# Target lattice parameter b of NaZnHCl2 (Pmmm): scan in pressure

This section finds the pressure giving NaZnHCl2 (Pmmm) a lattice parameter b of 3.44 Å, within 0.02 Å, using PET-OMat-S calculations in UPET 0.3.1. The permitted settings are 0, 5, 10, 15 and 20 GPa. No other values can be requested.

Run 1: 0 GPa, result 3.59 Å. The current value is too high. Since pressure usually shortens the lattice parameters, the next setting is 5 GPa, which gives 3.45 Å. This is within the tolerance, and the search ends.